### Crystals that contain gallium: matching a target formation energy

Among 16 crystals that contain gallium, one with a formation energy of -0.727 eV/atom is sought. The tolerance is 0.100 eV/atom. Candidates are calculated one after the other with r2SCAN+D3(BJ)-ATM in the unnamed code. Known values of the mean atomic mass for the candidates are these.

```
candidate,mean atomic mass (u)
Ga2SbP (R3m),73
YGa6InN8 (C2/m),46
GaInS3 (R32),56
Ga3InAsP3 (Amm2),61
Ga4In4BiSb3As4 (R3m),101
YV2GaO8 (I-4),32
GaCuSeS (Cc),61
Zn3Ga3Sb2AsS3 (Cm),68
GaCuO2 (P6_3/mmc),41
Ga2Cu2Se3S (C2),67
Ga5SbAs4 (Imm2),77
GaInF6 (R-3),37
Ga2O3 (R-3c),37
AlGa3P2N2 (P3m1),41
Y2AlGa2InN6 (P1),45
AlGa3As2P2 (Cm),56
```

Among crystals that contain gallium, a higher mean atomic mass mostly goes with a higher formation energy. Earlier results show this. The choice of candidate follows from it.

First candidate: YV2GaO8. The calculation gives -2.678 eV/atom. The value falls short. A higher mean atomic mass should help. Ga2SbP has 73 u and gives -0.278 eV/atom. Linear estimate: the target lies at a mean atomic mass of about 65 u. Among those left, Ga2Cu2Se3S is closest, with 67 u. It gives -0.613 eV/atom. Too high. The next pick is Ga3InAsP3, whose mean atomic mass is lower, at 61 u. The result is -0.450 eV/atom. With Ga3InAsP3, the result drifted away from the target. So the mean atomic mass is only a rough guide. The search goes on. Since the value was too high, GaInS3 was calculated next, its mean atomic mass of 56 u being lower. The result was -0.754 eV/atom. GaInS3 gives -0.754 eV/atom. That meets the target of -0.727 eV/atom. The search took five runs.